# Tuning the band gap of Ga2AsP (Pmn2_1) through the strain along [010] under uniaxial stress

Target: a band gap of 1.01 eV for Ga2AsP (Pmn2_1), within 0.01 eV. The strain along [010] under uniaxial stress is varied in PBE runs with GPAW. Relaxation of the structures was done earlier with PBEsol, not with the method used here. The only available settings are 0, +0.8, +1.6 and +2.4 %.

At 0 %, the first run gives 1.17 eV. Because the first run already sits at the end of the available range and its result is too high, the search continues on the one remaining side with +0.8 %, which yields 1.12 eV. A straight line through the last two runs reaches the target at about +2.56 %. The nearest available setting, +2.4 %, gives 1.01 eV. The result is within tolerance, which ends the search after three runs.